Finding the biaxial strain in the (0001) plane at which MoSe2 (R3m) reaches a target density

The question here is at which biaxial strain in the (0001) plane the density of MoSe2 (R3m) reaches 7.323 g/cm³, within 0.010 g/cm³. Calculations with LDA in CP2K 2026.2 are used to answer it. Within this work, runs are possible at -3, -2, -1 and 0 % and at no other settings.

The first run, at 0 %, gives 7.152 g/cm³. It is known that stretching a crystal usually lowers its density. With the present value too low, the next run therefore uses −1 %, which yields 7.237 g/cm³. The last two runs, joined by a straight line, place the target at about −2.0 %. At −2 %, the nearest setting to that, the result is 7.326 g/cm³. Since this result is close enough to the target of 7.323 g/cm³, the search ends.